Screening crystals of space group C222 for a chosen value of the formation energy

This section seeks, among 12 crystals of space group C222, one whose formation energy is -0.427 eV/atom within 0.100 eV/atom. Each candidate is calculated in turn with PBEsol in VASP 6.6.1. From earlier calculations, the mean nearest-neighbour distance is available for every candidate. These values appear in the table that follows.

```json
[
  {"candidate": "Co2NiCu2Ru3", "mean nearest-neighbour distance (Å)": 2.5207},
  {"candidate": "Hg3Te2Se", "mean nearest-neighbour distance (Å)": 2.7297},
  {"candidate": "HfSi2O6", "mean nearest-neighbour distance (Å)": 1.6567},
  {"candidate": "YCo2Ni2B", "mean nearest-neighbour distance (Å)": 2.2151},
  {"candidate": "TiNb3O8", "mean nearest-neighbour distance (Å)": 1.9812},
  {"candidate": "In8CdFe", "mean nearest-neighbour distance (Å)": 2.7005},
  {"candidate": "Al8Cu3Pt", "mean nearest-neighbour distance (Å)": 2.5324},
  {"candidate": "ZrSi2O6", "mean nearest-neighbour distance (Å)": 1.6597},
  {"candidate": "TiSi2O6", "mean nearest-neighbour distance (Å)": 1.6430},
  {"candidate": "Ti3VO8", "mean nearest-neighbour distance (Å)": 1.9143},
  {"candidate": "Ge5Pb3", "mean nearest-neighbour distance (Å)": 2.7404},
  {"candidate": "YCoNi3B", "mean nearest-neighbour distance (Å)": 2.2153}
]
```

Among crystals of space group C222, a larger mean nearest-neighbour distance has mostly gone with a higher formation energy in earlier results, and the choice of candidates follows this.

The first candidate is Al8Cu3Pt, with a formation energy of -0.316 eV/atom. Too high a result points to a smaller mean nearest-neighbour distance, and Co2NiCu2Ru3, at 2.5207 Å, is calculated next, yielding 0.222 eV/atom. Against the rule of thumb, Co2NiCu2Ru3 lands further from the target, which shows that mean nearest-neighbour distance alone does not decide the outcome. The search goes on. Since the value is too high, a crystal with a smaller mean nearest-neighbour distance is chosen next. This is YCo2Ni2B, with 2.2151 Å, and it gives -0.410 eV/atom. This crystal is therefore the one that was sought.